**A crystal with a given volume per atom among crystals of space group P-6m2**

The aim is to find, among 8 crystals of space group P-6m2, one with a volume per atom of 12.58 Å³ ± 0.50 Å³. Candidates are calculated one by one with r2SCAN+D3(BJ) in the unnamed code.

Known values of the mean atomic mass for all candidates:

| candidate | mean atomic mass (u) |
|---|---|
| TaMoSe2S2 | 83.2 |
| LiNbNCl | 37.3 |
| LiBiO2 | 62.0 |
| Sc3InN4 | 38.2 |
| NaGaTeSe | 74.8 |
| GaAgSeS | 72.2 |
| CaMg14Nb | 29.6 |
| Al2GaB3N6 | 20.0 |

Among crystals of space group P-6m2, earlier results link a higher mean atomic mass to a larger volume per atom in most cases. We use this to choose.

1. A first calculation on NaGaTeSe gives 31.10 Å³.
2. The result exceeds the target. We move to Al2GaB3N6, with a lower mean atomic mass of 20.0 u, and get 12.48 Å³.

This is the crystal sought. The search ends after two runs.